Among 9 crystals of space group Pmmm that contain oxygen, we want one whose shear modulus is 57.8 GPa, within 1.0 GPa. The shear modulus comes from SevenNet-0 calculations in SevenNet, one crystal at a time.

For each candidate, the mean nearest-neighbour distance is known from earlier work. Here are the values.

```
candidate	mean nearest-neighbour distance (Å)
BaSrHfNbO6	2.238
ZrNbO4	2.074
BaSrZrNbO6	2.240
BaSrTiNbO6	2.191
GeSnO4	1.973
TaNb3O8	2.027
Zr2SiSnO8	1.974
ZrGeO4	1.990
TiIrRu2O8	1.984
```

Earlier results for crystals of space group Pmmm that contain oxygen show a pattern. Those with a larger mean nearest-neighbour distance mostly have a lower shear modulus. This guides our choice.

We start with TaNb3O8. Its shear modulus comes out as 68.6 GPa.

The value is above the target. So the next crystal should have a larger mean nearest-neighbour distance. BaSrTiNbO6 has 2.191 Å, and it gives 78.8 GPa.

The result for BaSrTiNbO6 moved away from the target. This goes against the rule of thumb. So the mean nearest-neighbour distance is not all that counts. We continue the search. Because the last result is too high, the next choice is BaSrZrNbO6, a crystal with a larger mean nearest-neighbour distance (2.240 Å). It gives 57.5 GPa.

This value is close enough to 57.8 GPa. We have found our crystal.